**Crystals of space group I-4m2: looking for a suitable formation energy**

Among 11 crystals of space group I-4m2, the aim was to find one whose formation energy is -1.76 eV/atom, give or take 0.07 eV/atom. Each candidate was calculated in turn with SevenNet-l3i5, using SevenNet 0.13.0.

Here are the mean nearest-neighbour distances of the candidates, as known from previous calculations:

| candidate | mean nearest-neighbour distance (Å) |
|---|---|
| TiIrO4 | 1.975 |
| GeBi2S4 | 2.772 |
| GeBi2Te2Se2 | 2.922 |
| GeBi2Te4 | 3.059 |
| ErTaO4 | 2.024 |
| Hf2NbMoN4 | 2.209 |
| GeBi2Se4 | 2.877 |
| MgZn2Te3 | 2.709 |
| AlCu2IN2 | 2.151 |
| AlCuAg2 | 2.806 |
| AlGa4As4P | 2.454 |

Past results for crystals of space group I-4m2 show the mean nearest-neighbour distance and formation energy rising together for the most part, with a larger mean nearest-neighbour distance generally meaning a higher formation energy. That shaped the order of the search. For Hf2NbMoN4, the first candidate, the formation energy came out as -1.21 eV/atom. Since the result is above the target, I picked TiIrO4, whose mean nearest-neighbour distance is smaller, at 1.975 Å. It came out at -1.72 eV/atom. This crystal fits the target, so no further candidates needed checking.